**Screening sheets that contain gallium for a target minimum direct gap**

The task is to find, among 10 sheets that contain gallium, a crystal whose minimum direct gap is 2.551 eV to within 0.080 eV. The minimum direct gap is computed with PBEsol in the unnamed plane-wave code, one crystal after another.

From earlier calculations we have the following values of mean nearest-neighbour distance for the candidates.

```
candidate      mean nearest-neighbour distance (Å)
Ga3In3Te3Se2S                                 2.58
ZnGa2O4                                       1.86
Li3ScGa2S6                                    2.34
Ga6TeSe3S2                                    2.42
Ga2In2Te5Se                                   2.65
GaInTe2                                       2.68
Ga6Se5S                                       2.42
Ga2Sb4Te9                                     2.85
Ga5SbSe9                                      2.48
Ga4TeSe2S                                     2.44
```

In earlier work on sheets that contain gallium, crystals with a larger mean nearest-neighbour distance mostly had a smaller minimum direct gap. We rely on this trend, within sheets that contain gallium, to pick the next candidate. The first candidate is GaInTe2, and its minimum direct gap comes out as 1.362 eV. The result is below target, so Ga6TeSe3S2, with a smaller mean nearest-neighbour distance of 2.42 Å, is next. It gives 1.998 eV. With the value too low, the next choice is Li3ScGa2S6, which has a smaller mean nearest-neighbour distance of 2.34 Å and gives 2.526 eV. That makes it the crystal we set out to find.